## Finding the thickness of a film with (001) faces that gives Mg2ZnO3 (Immm) a desired minimum direct gap

The question addressed here is at which thickness of a film with (001) faces the minimum direct gap of Mg2ZnO3 (Immm) reaches 1.52 eV, within 0.02 eV, and it is answered by PW91 calculations in SIESTA 5.4.2. Calculations are available only at 4.5, 9.1, 13.6 and 18.1 Å, so the answer can be given only in terms of these settings.

The first run, at 13.6 Å, gives 1.48 eV. With the value too low and only one point available, it is unclear which way the setting should move, so a further run is made at 4.5 Å, where the result is 0.37 eV.

The last step went the wrong way, so the next run is made on the other side, at 18.1 Å, giving 1.53 eV. This falls within the tolerance around the target of 1.52 eV, so the search closes after three runs.